The question is which of 11 crystals that contain tungsten has a formation energy of -0.3596 eV/atom, within 0.0300 eV/atom. I calculated the formation energy for one candidate at a time, with PBE+D3(BJ) in GPAW 26.7.0. The candidates and their known mean atomic mass:

| candidate | structure | mean atomic mass (u) |
|---|---|---|
| W2MoS6 | Cm | 72.9 |
| ReWMo2S8 | Pm | 68.2 |
| Re2WMoTe8 | Pm | 139.4 |
| Zr2W2Se3S5 | P3m1 | 78.9 |
| NbW3Te4Se4 | Pm | 122.6 |
| NbWSeS3 | C2/m | 75.3 |
| NbW3SeS7 | P3m1 | 79.0 |
| V2W2TeSe7 | P3m1 | 95.8 |
| TaWTe3Se | Pm | 137.8 |
| TaWMo2Te8 | Pm | 131.5 |
| W3MoSe5S3 | P3m1 | 94.9 |

Earlier results for crystals that contain tungsten show that those with a higher mean atomic mass mostly have a higher formation energy. I used that to choose among the candidates.

I started with NbW3SeS7, which gives -0.9565 eV/atom. Too low, so I picked TaWMo2Te8, whose mean atomic mass is higher at 131.5 u. Its result is -0.2486 eV/atom. A straight line through the last two points suggests a mean atomic mass of about 123.3 u. So I took NbW3Te4Se4, at 122.6 u, the closest remaining match. That gives -0.3743 eV/atom. That matches the target of -0.3596 eV/atom. The search ends with this crystal, after three runs.